We search for the pressure that brings the lattice parameter a of ZnSnS2 (P-6m2) to 3.8516 Å, within 0.0020 Å, using optB88-vdW calculations in SIESTA. Results can be obtained for 0, 0.5, 1 and 1.5 GPa, but not for intermediate or other settings.

A first run at 0 GPa gives 3.8838 Å. Because pressure usually shortens the lattice parameters, a value that is too high points to the next setting, 0.5 GPa. It gives 3.8672 Å. By linear estimate from the last two runs, the target lies at about 0.97 GPa. The run at 1 GPa, the nearest setting available, gives 3.8527 Å. With the target of 3.8516 Å met within tolerance, no further run is needed. The search took three runs.